### Tuning the band gap of Ge (P6_3/mmc) by thickness of a hydrogen-capped film with (10-10) faces

Goal: find the thickness of a hydrogen-capped film with (10-10) faces at which Ge (P6_3/mmc) has a band gap of 0.95 eV, within 0.05 eV. We use r2SCAN calculations in GPAW 26.7.0. The data set covers 3.5, 6.9, 10.4 and 13.9 Å and no other settings.

At 6.9 Å, the first run gives 1.25 eV. The result is above the target. A second run at 3.5 Å shows the direction. It gives 1.90 eV. The last step led away from the target. We turn back and run at 13.9 Å. This gives 0.84 eV. The target lies between the results at 6.9 Å and 13.9 Å. So the next run is at 10.4 Å, between them. It gives 0.98 eV. The target is met within the tolerance. The search ends after four runs.